I searched 11 sheets that contain nitrogen for a density of states near the Fermi level of 0.29 states/eV per atom, allowing 0.01 states/eV per atom either way, calculating one candidate at a time with PBE+D3(BJ) in VASP 6.6.1. Each candidate's mean nearest-neighbour distance is known from earlier calculations and is given in the following table.

<table>
<tr><th>candidate</th><th>form</th><th>mean nearest-neighbour distance (Å)</th></tr>
<tr><td>NbBrN</td><td>turned 180°, Br over Br</td><td>2.28</td></tr>
<tr><td>NbIN</td><td>parallel, I over Nb</td><td>2.35</td></tr>
<tr><td>ZrTiTe2N</td><td>2 layers</td><td>2.48</td></tr>
<tr><td>VSbN2Cl2</td><td>single layer</td><td>2.24</td></tr>
<tr><td>TaIN</td><td>single layer</td><td>2.36</td></tr>
<tr><td>HfPbPN</td><td>2 layers</td><td>2.43</td></tr>
<tr><td>Bi3N4</td><td>turned 180°, N over Bi</td><td>2.32</td></tr>
<tr><td>NbWN2Cl2</td><td>single layer</td><td>2.18</td></tr>
<tr><td>Y2BBr2N</td><td>single layer</td><td>2.19</td></tr>
<tr><td>InPN2</td><td>3 layers</td><td>1.81</td></tr>
<tr><td>NiBBiN</td><td>2 layers</td><td>1.89</td></tr>
</table>

Among sheets that contain nitrogen, the earlier calculations mostly pair a larger mean nearest-neighbour distance with a higher density of states near the Fermi level. I applied this rule only to sheets that contain nitrogen when choosing the next candidate. First I calculated ZrTiTe2N and got 0.41 states/eV per atom. Since the result was too high, the next candidate needed a smaller mean nearest-neighbour distance. I chose TaIN, with 2.36 Å, and got 0.58 states/eV per atom. With TaIN the value moved away from the target, which the rule of thumb did not predict. The mean nearest-neighbour distance is not the whole story, and I continued. To bring the value down, I turned to a crystal with a smaller mean nearest-neighbour distance. That was NbWN2Cl2, at 2.18 Å, which gave 0.29 states/eV per atom. The value is close enough to 0.29 states/eV per atom, so this crystal is the one I wanted, found after three runs.